Which of 13 crystals that contain zirconium has an effective electron mass of 0.381 mₑ, within 0.050 mₑ? To find out, the effective electron mass is calculated with PBE in Quantum ESPRESSO 7.5 for one candidate at a time. Geometries were taken from an earlier relaxation with PBEsol. Each candidate has a band gap known from earlier calculations. These values appear in the following table.

| candidate | structure | band gap (eV) |
|---|---|---|
| Mg2ZrHfO6 | Fm-3m | 0.8 |
| ZrSi4GeN8 | Pm | 2.6 |
| Zr3Hf2O10 | C2/m | 3.5 |
| BaZrS3 | Pnma | 1.0 |
| ZrTiO4 | P2_1/m | 3.1 |
| Ba2ZrTiO6 | Amm2 | 2.8 |
| ZrGeO4 | Cmmm | 1.5 |
| ZrHfSiGeO8 | I-4 | 4.4 |
| ZrGeO4 | P-42_1m | 2.6 |
| ZrHfSi2O8 | I-4m2 | 4.9 |
| ZrSiC2 | P6_3mc | 0.9 |
| Zr2HfSnS8 | I-4 | 0.9 |
| ZrO2 | P4_2/nmc | 4.1 |

Within crystals that contain zirconium, earlier results show the effective electron mass mostly rising as the band gap does, so that a larger band gap points to a larger effective electron mass. This guides the selection.

Calculated first, ZrHfSiGeO8 has an effective electron mass of 1.625 mₑ. This is too high, so a crystal with a smaller band gap comes next: BaZrS3, with 1.0 eV. It gives 0.284 mₑ. Since the value falls short of the target, the search moves to ZrGeO4 (Cmmm), whose band gap of 1.5 eV is larger. Its result is 0.378 mₑ. Here the target of 0.381 mₑ is met, and the crystal in question has been found after three runs.